Search over biaxial strain in the (0001) plane for a target mean nearest-neighbour distance in BeTe (wurtzite)

The target is a mean nearest-neighbour distance of 2.428 Å for BeTe (wurtzite), within 0.002 Å. To find the biaxial strain in the (0001) plane that gives it, runs with vdW-DF-cx in SIESTA 5.4.2 were made. For this search, the permitted settings are -1.5, -0.75, 0, +0.75 and +1.5 % and no others.

The first run, at 0 %, gives 2.441 Å. So far the value is too high. Since stretching a crystal usually moves its atoms apart, the next setting lies on the side that corrects this, and -0.75 % gives 2.433 Å. A straight line through the last two runs reaches the target at about -1.22 %. The nearest available setting is -1.5 %, which gives 2.421 Å. No setting reaches the target. The results for the neighbouring settings -1.5 % and -0.75 % lie on either side of 2.428 Å, but neither is within the tolerance. Closest is -0.75 %, at 2.433 Å. A straight line between the two results crosses 2.428 Å at about -1.06 %.